To find which of 12 crystals that contain barium reached a volume per atom of 13.25 Å³, within 0.60 Å³, candidates were calculated singly with PET-OMat-S in UPET.

The mean atomic mass was already known for every candidate, as the table below lists.

```
candidate   structure  mean atomic mass (u)
BaCu2S2        I4/mmm                 65.71
Ba2LaSbO6        C2/m                 63.13
BaLiP           P-62m                 58.41
Ba2TaGaO6      P4/mmm                 62.13
BaYFeCuO5        P4mm                 47.29
Ba2Cu2SbP       P-6m2                 92.41
BaH2            P-62m                 46.45
BaAu2          P6/mmm                177.09
Ba2TeS           R-3m                108.58
Ba3MgNb2O9      P-3m1                 51.07
BaSrZrHfO6      F-43m                 59.07
Ba2La2CuO6     I4/mmm                 64.73
```

This rule held for crystals that contain barium in earlier results: those with a higher mean atomic mass mostly had a larger volume per atom. It shaped the order of the search.

The first candidate was Ba2La2CuO6, with a volume per atom of 17.56 Å³.

The value was too high, pointing to a lower mean atomic mass. The next candidate, BaYFeCuO5 with 47.29 u, gave 13.49 Å³.

That was close enough to 13.25 Å³, so this crystal was the one the search had been looking for. It took two runs.